**Search among crystals that contain aluminium for a given bulk modulus**

Which of these 12 crystals that contain aluminium reaches a bulk modulus of 87 GPa within 6 GPa? Running them in turn with PBE in Quantum ESPRESSO 7.5.

Below is the mean nearest-neighbour distance for every candidate, taken from earlier calculations.

\begin{tabular}{lr}
\hline
candidate & mean nearest-neighbour distance (Å) \\
\hline
AlP (wurtzite) & 2.382 \\
AlGaInP3 (Cm) & 2.408 \\
Zr3Al (Cu3Au type) & 3.096 \\
CdAl2O4 (spinel) & 1.988 \\
AlInP2 (R3m) & 2.426 \\
AlIn3Sb4 (P-43m) & 2.777 \\
Mg3Al (Cu3Au type) & 3.097 \\
Al4As3P (P-43m) & 2.434 \\
Al3As2N (I-4m2) & 2.233 \\
YAlIn2N4 (P3m1) & 2.084 \\
AlGaO3 (R32) & 1.915 \\
AlB2 (P6/mmm) & 1.954 \\
\hline
\end{tabular}

Earlier results on crystals that contain aluminium: as the mean nearest-neighbour distance rises, the bulk modulus mostly falls. A larger mean nearest-neighbour distance usually means a lower bulk modulus. This guides which candidate to try.

Run 1 is Mg3Al. Its bulk modulus comes out at 44 GPa. Too low a result points to a smaller mean nearest-neighbour distance, and AlIn3Sb4, at 2.777 Å, is calculated next, yielding 40 GPa. AlIn3Sb4 breaks the trend. Cannot rely on mean nearest-neighbour distance alone. Search goes on. Under target, so smaller mean nearest-neighbour distance next. Candidate Al4As3P, mean nearest-neighbour distance 2.434 Å. Result: 71 GPa. Linear estimate: mean nearest-neighbour distance near 2.257 Å. Nearest remaining candidate is Al3As2N, at 2.233 Å. Got 90 GPa. This is the one. We stop here.